Dependence of the volume per atom of Cs2HgS2 (Pbam) on share of S replaced by Te

Calculations with PET-MAD-S 1.6 in UPET 0.3.1 are used to find the share of S replaced by Te at which the volume per atom of Cs2HgS2 (Pbam) is 40.5 Å³, within 0.6 Å³. Only the settings 0, 25, 50, 75 and 100 % are accessible to the calculations.

The first run, at 50 %, gives 42.8 Å³. This exceeds the target. To establish which way the value changes, a second run is made at 100 %, with the result 49.1 Å³. A straight line through the last two runs reaches the target at about 32 %. The nearest available setting, 25 %, gives 40.2 Å³. Since this is within the tolerance, the search terminates here, having required three runs.